### Which thickness of a film with (10-10) faces yields the wanted work function for RuMoP (P-62m)

Task: find the thickness of a film with (10-10) faces at which the work function of RuMoP (P-62m) reaches 3.821 eV, within 0.002 eV. Calculations with PBE in CP2K answer this. The available settings are 5.2, 10.5, 15.7 and 21 Å, and nothing in between can be run.

Run one: 5.2 Å, giving 4.008 eV. Already at an end of the range, the first run gave a value that is too high. That leaves settings on one side only. Next is 15.7 Å, which gives 3.821 eV. This lies within the tolerance. Done in two runs.